## Finding the pressure at which HfWN2 (P-6m2) reaches a set lattice parameter a

Using SevenNet-0 in SevenNet 0.13.0, runs at several settings of pressure are made until the lattice parameter a of HfWN2 (P-6m2) lies within 0.0009 Å of 2.9087 Å. Runs can be done only at 0, 2, 4 and 8 GPa.

To begin, 0 GPa is tried, giving 2.9147 Å. Here the value is too high. It is known that pressure usually shortens the lattice parameters, so 4 GPa is chosen next. The run gives 2.9040 Å. By a linear estimate from the last two runs, the target lies near 2.2 GPa. The closest setting available, 2 GPa, gives 2.9088 Å. Since this lies within the tolerance of the target value, no further runs are needed.